## Finding the pressure at which Al2Cu (I4/mcm) has the required lattice parameter c

The aim is to find the pressure at which the lattice parameter c of Al2Cu (I4/mcm) comes to 4.6964 Å, within 0.0060 Å, using LDA calculations in SIESTA. Calculations can be carried out only at the following settings: 0, 3, 6 and 9 GPa.

A first run at 0 GPa yields 4.7793 Å.

Physically, pressure usually shortens the lattice parameters. The value so far being too high, the next run uses 6 GPa and produces 4.7001 Å. That result lies within the tolerance, so the search stops here after two runs.